For Al2CdS4 (I-4), we want to find the biaxial strain in the (110) plane at which the mean nearest-neighbour distance comes to 2.2958 Å, within 0.0006 Å. We answer this with calculations using PBEsol in GPAW. To answer this, we work with a short list of settings: -1, 0, +1 and +2 %. No other settings can be used for the runs.

Our first calculation is at 0 %, and the result is 2.3013 Å. Let us use what we know from physics. The current value is too high, and stretching a crystal usually moves its atoms apart. That points us toward -1 %, and the calculation gives 2.2961 Å. We have reached 2.2958 Å within the tolerance, and the search ends here.